Which of 11 crystals of space group R-3m has a minimum direct gap of 1.91 eV, within 0.08 eV? To answer this, the minimum direct gap was calculated one candidate at a time using RPBE in VASP. These calculations start from crystal structures which had been relaxed with PBEsol beforehand. Each candidate is listed below together with its mean atomic mass, which was known in advance.

| candidate | mean atomic mass (u) |
|---|---|
| ScAlN2 | 25 |
| YSc2Ga2N5 | 39 |
| CdPbSe2 | 119 |
| YSc2In2N5 | 48 |
| Ba10As5Br4Cl | 105 |
| Ba10Br4N5Cl | 90 |
| YSc2Al2N5 | 30 |
| Pb2TeSe | 155 |
| Ba10P5Br4Cl | 94 |
| MgSiN2 | 20 |
| Ge2TeSe | 88 |

Previous results for crystals of space group R-3m reveal a tendency for a higher mean atomic mass to accompany a smaller minimum direct gap, and the candidates were chosen with this in mind.

The search begins with Ba10Br4N5Cl, for which the calculation gives 1.11 eV. As this is too low, a crystal with a lower mean atomic mass was needed, so YSc2In2N5 (mean atomic mass of 48 u) came next and gave 1.88 eV. As this falls within the allowed deviation from 1.91 eV, this crystal is the one that was sought, and the search stopped here.